Among 11 crystals of two elements, one with a Young's modulus of 73.21 GPa, within 5.00 GPa, was sought. Each candidate was calculated in turn with MACE-MPA-0 in MACE. Earlier calculations had already given the volume per atom for every candidate, as shown in the following table.

```
candidate,structure,volume per atom (Å³)
Mn7Co,Cmmm,11.13
Al4Ni3,C2/m,12.54
Al3Ag,P4/mmm,16.68
Sn3P4,P-43m,25.76
ScAl,CsCl type,19.56
CdF2,fluorite,13.81
CuIr,P4/mmm,13.31
Si3C,R-3m,15.01
Fe3Au,Cu3Au type,13.52
HfAl3,I4/mmm,16.92
HgO,wurtzite,18.66
```

In earlier results for crystals of two elements, those with a larger volume per atom mostly had a lower Young's modulus, and this trend guided the search.

The first calculation, for HgO, gave a Young's modulus of 20.45 GPa.

The result was below the target, and the next candidate was chosen with a smaller volume per atom. This was Si3C (15.01 Å³), which gave 91.17 GPa.

A linear estimate from the last two results placed the target near a volume per atom of 15.94 Å³. The closest remaining candidate was Al3Ag, at 16.68 Å³, which gave 58.57 GPa.

No crystal was found. Over three runs, the computed values, together with the search rule, narrowed the expected volume per atom to the range from 15.01 Å³ to 16.68 Å³. No untried candidate lay in this range. The closest computed value was 58.57 GPa, for Al3Ag.